## Finding the pressure that gives ZrPtSe4 (P2/m) a chosen density

Using VASP 6.6.1 with r2SCAN+D3(BJ), runs at several values of the pressure are made until the density of ZrPtSe4 (P2/m) is within 0.02 g/cm³ of 7.28 g/cm³. Runs are available only at the following settings: 0, 0.5, 1, 1.5 and 2 GPa.

A first run at 0 GPa yields 7.13 g/cm³. Going to 0.5 GPa is the natural next step, because the value is too low and pressure raises the density. The run at 0.5 GPa gives 7.24 g/cm³. The last step went the right way but not far enough, so the next run goes further, to 1 GPa. It gives 7.34 g/cm³. No setting meets the tolerance. The target of 7.28 g/cm³ lies between the results for 0.5 GPa and 1 GPa, but neither is close enough. The closest is 0.5 GPa, with 7.24 g/cm³. A straight line between the two results reaches 7.28 g/cm³ at about 0.70 GPa.

The following table gathers every run described so far, listed in the order they were done.

| pressure (GPa) | density (g/cm³) |
|---|---|
| 0 | 7.13 |
| 0.5 | 7.24 |
| 1 | 7.34 |